This search goes through 12 crystals of two elements one at a time, calculating the minimum direct gap with TPSS in VASP, until one reaches 2.102 eV within 0.200 eV. The geometries used here come from an earlier relaxation with PBEsol.

The table lists the known mean atomic mass of every candidate.

| candidate | structure | mean atomic mass (u) |
|---|---|---|
| Sn3N4 | P31c | 58.9 |
| SiO2 | I4/mmm | 20.0 |
| Si4Ge | R-3m | 37.0 |
| BaSe | rock salt | 108.2 |
| AlN | wurtzite | 20.5 |
| In2Se3 | Imm2 | 93.3 |
| Al4C3 | R-3m | 20.6 |
| Si3Ge2 | C2/m | 45.9 |
| BN | wurtzite | 12.4 |
| TiO2 | I4_1/amd | 26.6 |
| WO3 | ReO3 type | 58.0 |
| Si9Ge | I-4m2 | 32.5 |

Earlier results for crystals of two elements suggest that the minimum direct gap is mostly smaller where the mean atomic mass is higher, and the search uses this as a guide. For In2Se3, the first candidate, the minimum direct gap is 0.415 eV. Too low. A lower mean atomic mass should help, so Sn3N4 (58.9 u) comes next, giving 0.407 eV. The rule of thumb fails for Sn3N4, whose result moved away from the target. Clearly the mean atomic mass is not the whole story, and the search continues. Since the value falls short, we chose Si4Ge, with a lower mean atomic mass of 37.0 u, and obtained 1.425 eV. Linearly, the target should lie at a mean atomic mass of about 22.4 u. The nearest remaining crystal is Al4C3 (20.6 u), which gives 1.952 eV. That identifies the crystal sought, and no further candidates are needed.